Screening crystals that contain silicon for a target band gap

The task is to find, among 11 crystals that contain silicon, one with a band gap of 6.493 eV to within 0.200 eV. I run HSE06@PBE in GPAW for one candidate after another. The crystal structures used here had been relaxed beforehand with PBEsol. I start from the known mean atomic mass of the candidates, listed here.

```
candidate   structure  mean atomic mass (u)
K2SiO3           Cmcm                 25.71
HfSiO4          I-4m2                 45.10
Si4Sn            C2/m                 46.21
ZnSiO3             Cm                 28.29
Si8GeSn            P1                 41.60
SiSe2          P6_222                 62.01
Ca2SiO4        I4/mmm                 24.61
SiS2               Cc                 30.74
SiGe5Sn3C9       P31m                 47.53
BeSiN2         Pna2_1                 16.28
HfSiO4         Pmn2_1                 45.10
```

Earlier results for crystals that contain silicon show that those with a higher mean atomic mass mostly have a smaller value of band gap. I use this to choose the next candidate.

I start with SiGe5Sn3C9, which gives 1.980 eV. Below the target. A crystal with a lower mean atomic mass comes next, Ca2SiO4 with 24.61 u, giving 6.425 eV. The result lies within the tolerance, so this crystal is the one sought.